Calculations with SevenNet-l3i5+D3(BJ) in SevenNet determine the strain along [001] under uniaxial stress at which LiGaO2 (P4/mmm) has a uniaxial stress of −8.10 GPa, to within 0.70 GPa. The available settings are limited to -1.6, -0.8, +0.8 and +1.6 %.

At +0.8 % the result is 3.51 GPa. The result so far is too high, and more stretching needs more tensile stress. This points to −1.6 %, which gives −7.81 GPa. This is within tolerance. The search ends.